# Searching crystals that contain titanium for a target density

The question is which of 10 crystals that contain titanium reaches a density of 3.070 g/cm³, within 0.300 g/cm³. I compute the candidates one by one with PBE+U in SIESTA. Each candidate's mean atomic mass is known beforehand and appears below.

| candidate | structure | mean atomic mass (u) |
|---|---|---|
| ZrHfTiPb3O9 | P3m1 | 72.21 |
| TiSiO4 | F-43m | 23.32 |
| Hf2TiPb3O9 | P3m1 | 78.03 |
| ZrHf2TiO8 | P-42m | 52.01 |
| CdTiO3 | R3c | 41.65 |
| Zr2TiPb3O9 | P3m1 | 66.39 |
| TiSi2SnO8 | P3m1 | 29.23 |
| SrTi2SnO6 | P4mm | 39.81 |
| Ba2ZrTiO6 | Amm2 | 50.97 |
| TiGe2S2O4 | P1 | 35.69 |

Among crystals that contain titanium, those with a higher mean atomic mass have mostly shown a higher density in earlier results. I relied on this when selecting candidates.

The first candidate is Zr2TiPb3O9, with a density of 7.710 g/cm³. The result is too high. I move to a lower mean atomic mass and try TiGe2S2O4 (35.69 u), which gives 3.252 g/cm³. The target is met by TiGe2S2O4, at 3.252 g/cm³, after two runs.